### Search among crystals that contain zinc for a target refractive index

Task: find which of 14 crystals that contain zinc had a refractive index of 2.822, within 0.040. The refractive index was calculated with PBE+D3(BJ) in VASP 6.6.1, one candidate at a time. The table below records the minimum direct gap of the candidates, taken from earlier calculations.

| candidate | structure | minimum direct gap (eV) |
|---|---|---|
| ZnSnS2 | Cm | 1.376 |
| ZnCd2SnO4 | Amm2 | 1.540 |
| ZnSn5O6 | Pm | 1.675 |
| ZnSe | zinc blende | 1.303 |
| ZnSnBr6 | R3 | 1.957 |
| ZnCl2 | P4_2/nmc | 3.804 |
| MgZnCl4 | C2/m | 4.539 |
| CaZnCl4 | P2/m | 3.801 |
| ZnPb3O4 | P4mm | 1.766 |
| MgZnH4O4 | P2/m | 3.213 |
| ZnCdI2Br2 | Pmm2 | 2.049 |
| ZnCl2 | I-42d | 3.986 |
| MgZnBr4 | P2/m | 3.396 |
| ZnCl2 | Pna2_1 | 3.989 |

For crystals that contain zinc, earlier results showed minimum direct gap and refractive index moving in opposite directions: where the minimum direct gap was larger, the refractive index was mostly lower. The candidates were chosen accordingly. The search began with ZnCl2 (Pna2_1). Result: 1.760. The last result was below the target. Next was ZnCd2SnO4, chosen for its smaller minimum direct gap of 1.540 eV, and it gave 2.831. Its result lay within the tolerance, so this was the crystal looked for. The search ended after two runs.